The aim was to find the biaxial strain in the (001) plane at which the in-plane stress of ZnCu2GeSe4 (I-42m) reached 1.470 GPa, within 0.200 GPa. This was done with PBEsol calculations in the unnamed plane-wave code. The calculations were restricted to the settings -2, -1, +1 and +2 %, and no other values were accessible.

The first run, at +1 %, gave 0.757 GPa.

Because more stretching needs more tensile stress, and the value obtained so far was too low, the appropriate next setting was +2 %. It gave 1.448 GPa.

That value was close enough to 1.470 GPa, and no further runs were made. In total the search took two runs.